# Which pressure gives RbPbI2Br (Pmmm) the effective hole mass I wanted

I searched for the pressure at which the effective hole mass of RbPbI2Br (Pmmm) comes to 0.37 mₑ, with a tolerance of 0.01 mₑ, running revTPSS in VASP. Keep in mind that I can only compute at 0, 1.5, 3 and 6 GPa.

My first run was at 0 GPa, which gives 0.45 mₑ.

With the first run placed at one end of the range of settings and its result too high, all remaining candidates lie on a single side. Among them, 1.5 GPa comes next, and it gives 0.37 mₑ. Since this is within the tolerance, I ended the search here.